The question is which strain along [110] under uniaxial stress brings the maximum zone-centre phonon frequency without LO shift of BaTiO3 (cubic perovskite) to 460.2 cm⁻¹ within 1.0 cm⁻¹. I calculate this with PBE in the unnamed plane-wave code. The available settings are -2.4, -1.6, -0.8 and 0 %, and I have no runs between them.

The run at 0 % comes first and gives 453.6 cm⁻¹. The first run uses the setting at one end of the range and gives a value that is too low. Only settings on one side remain, so −1.6 % comes next. It gives 468.6 cm⁻¹. A straight line through the last two runs reaches the target at about −0.70 %. The nearest available setting is −0.8 %, which gives 460.9 cm⁻¹. This is within the tolerance, so I stopped after three runs.

I collect the runs from this section in the following table, in chronological order.

| strain (%) | max. phonon at Γ, no LO shift (cm⁻¹) |
|---|---|
| 0 | 453.6 |
| −1.6 | 468.6 |
| −0.8 | 460.9 |